The aim is to find the biaxial strain in the (010) plane that gives Mg2SiGeN4 (Pc) a density of 3.75 g/cm³, within 0.01 g/cm³. This is worked out with a series of calculations using PBE+D3 in SIESTA. Runs are possible at -0.75, 0, +0.75 and +1.5 %, and at no other settings.

We start at 0 % and get 3.71 g/cm³.

Physics gives a clear hint here, since stretching a crystal usually lowers its density. As the value so far is too low, the next step is -0.75 %, which yields 3.75 g/cm³. This is close enough to the target of 3.75 g/cm³, and the search stops.